This entry tracks a search for the share of Sn replaced by Ge that brings the density of Ca3SnO (Pm-3m) to 3.57 g/cm³, within 0.02 g/cm³, using PBE calculations in VASP 6.6.1. Bear in mind that we can only look at 0, 33.3, 66.7 and 100 %, since those are the settings for which runs can be done here.

The search begins at 66.7 %, which gives 3.41 g/cm³. The result lies below the target. To learn which way to move, a second run was made at 33.3 %, and it gives 3.57 g/cm³. This is within the tolerance of the target, so the search stops here after two runs.